Searching over pressure for a target Fermi velocity in MgAg (CsCl type)

At which pressure does the Fermi velocity of MgAg (CsCl type) come to 13.872 ×10⁵ m/s, within 0.010 ×10⁵ m/s? I answered this with r2SCAN+rVV10 calculations in VASP. The available settings are 0, 2, 4, 6 and 8 GPa. No runs are possible between or beyond these values.

My first run was at 0 GPa. It gave 13.805 ×10⁵ m/s.

The first run, made at the limit of the available settings, produced a value that was too low. All remaining candidates therefore lay on one side of it, and of these I took 4 GPa, which gave 13.930 ×10⁵ m/s.

Following a straight line through the last two runs leads to about 2.1 GPa. The nearest available setting, 2 GPa, gave 13.870 ×10⁵ m/s.

Since this lies within the tolerance, no further runs were needed. The search took three runs in total.